### Selection of a crystal with a given mean nearest-neighbour distance from crystals that contain tin

Among 10 crystals that contain tin, a crystal with a mean nearest-neighbour distance of 2.36 Å (tolerance 0.05 Å) is sought. Each candidate is calculated separately with PBE in CP2K 2026.2.

For guidance, the previously known mean atomic mass of each candidate is listed.

```
candidate	mean atomic mass (u)
CsSnBr3 (cubic perovskite)	98.27
Si4GeSnC4 (Imm2)	35.17
TaGeSnC (P3m1)	96.08
SnSiO4 (Pmn2_1)	35.13
Cs2SnPbI6 (P4/m)	135.31
Si7Sn3C2 (P3m1)	48.06
Si3Ge4Sn2C (P3m1)	62.42
MgSnSeS (R3m)	63.51
TiGe2SnO6 (Amm2)	40.78
SiSnPb (Cm)	118.00
```

The choice is guided by earlier results for crystals that contain tin: in these, the mean nearest-neighbour distance is mostly larger where the mean atomic mass is higher. The search begins with Si4GeSnC4, which gives 1.99 Å. Below target. Selecting a higher mean atomic mass: Si3Ge4Sn2C, mean atomic mass 62.42 u, result 2.36 Å. This is the crystal that was looked for. No further candidates are examined.